Tuning of the minimum direct gap of ScAlN2 (C2/m) by strain along [001] under uniaxial stress

Sought is the strain along [001] under uniaxial stress at which ScAlN2 (C2/m) has a minimum direct gap of 1.600 eV, within 0.007 eV. Calculations with PBE in CP2K 2026.2 are used. The settings available for runs are limited to -3, -2, -1 and 0 %.

A first run is made at 0 %, giving 1.696 eV. With the end of the range already tried and found too high, the remaining settings all lay on one side. Of these, -2 % was chosen next. It gave 1.599 eV. With this, 1.600 eV is matched within the tolerance after two runs, and the search is closed.